## ZnHgSeS (P3m1): the biaxial strain in the (10-10) plane at which a target mean nearest-neighbour distance is reached

Sought is the biaxial strain in the (10-10) plane at which ZnHgSeS (P3m1) has a mean nearest-neighbour distance of 2.3865 Å (within 0.0010 Å). Calculations with vdW-DF-C09 in SIESTA 5.4.2 are used for this. The runs are restricted to -4.5, -3, -1.5 and 0 %.

The search is started at -4.5 %, where 2.3794 Å results. It is known that stretching a crystal usually moves its atoms apart. With the current value too low, the search was therefore moved to -3 %, which gave 2.3871 Å. The result lies close enough to the target, and no further runs are needed. In total, two runs were made.